**Picking out one of the germanium-doped crystals with a given substitution energy**

The task is to find, among 12 germanium-doped crystals, a crystal with a substitution energy of 1.39 eV, to within 0.10 eV, calculating one candidate at a time with MACE-MPA-0 in MACE 0.3.16.

Earlier calculations provide the change in volume per atom for all of the candidates, collected in this table:

```
candidate    crystal structure                                                                defect  change in volume (%)
Co3RuSi4                    R3                                            Ge-doped, cell of 32 atoms                  0.80
Ga3As2P                   P3m1  Ge-doped, +0.5% biaxial strain in the (0001) plane, cell of 24 atoms                  0.64
Na3BN2                  P2_1/c                                            Ge-doped, cell of 24 atoms                  8.11
ZnSiAs2                  I-42d                                            Ge-doped, cell of 32 atoms                  0.52
Si2N2O                  Cmc2_1                                            Ge-doped, cell of 30 atoms                  1.32
SiC                     P6_3mc                                            Ge-doped, cell of 32 atoms                  0.90
YScAl4N6                    Cm                                            Ge-doped, cell of 36 atoms                  4.10
WP2                     Cmc2_1                                            Ge-doped, cell of 36 atoms                  0.72
Ga6PN5                    P3m1                                            Ge-doped, cell of 36 atoms                  4.92
ZnCuAgSnSe4                I-4                                            Ge-doped, cell of 32 atoms                 −1.33
ScAl2InN4                   Pm                                            Ge-doped, cell of 32 atoms                  5.43
AlGaInP3                  Imm2                                            Ge-doped, cell of 30 atoms                  0.67
```

Earlier results for germanium-doped crystals show that a larger change in volume per atom mostly goes with a higher substitution energy, and we use that to pick the next candidate. Beginning with Ge-doped Co3RuSi4, we get a substitution energy of 0.79 eV. The value is too low. The next choice is therefore Ge-doped Si2N2O, which has a larger change in volume per atom of 1.32 %, and its result is 2.85 eV. The result is too high, so a crystal with a smaller change in volume per atom comes next: Ge-doped SiC, with a change in volume per atom of 0.90 %. It gives 1.38 eV. With that result, close to 1.39 eV, this crystal is the one the search was looking for.